Which of 8 elemental crystals has a net spin moment per atom of 0.77 μB, within 0.05 μB? The net spin moment per atom is calculated for one candidate at a time with r2SCAN in VASP.

Earlier calculations give the density of states near the Fermi level of every candidate, as set out in the following table.

```
candidate  structure  DOS within 0.2 eV of the Fermi level (states/eV per atom)
Tm               hcp                                                      2.842
Ni          P6_3/mmc                                                      1.204
Fe               bcc                                                      0.749
Co               bcc                                                      0.955
Co          P6_3/mmc                                                      0.701
Rh               bcc                                                      1.501
Ti             Pm-3n                                                      1.437
Co             Fd-3m                                                      0.797
```

Within elemental crystals, earlier work shows that a smaller net spin moment per atom is mostly found together with a higher density of states near the Fermi level, and candidates are chosen accordingly.

1. For Ti, the first candidate, the net spin moment per atom comes out at 0.92 μB.
2. With the result above the target, Rh follows, having a density of states near the Fermi level of 1.501 states/eV per atom, which is higher. Its result is 0.76 μB.

With the target of 0.77 μB met within the tolerance, the search ends here, after two runs, with this crystal.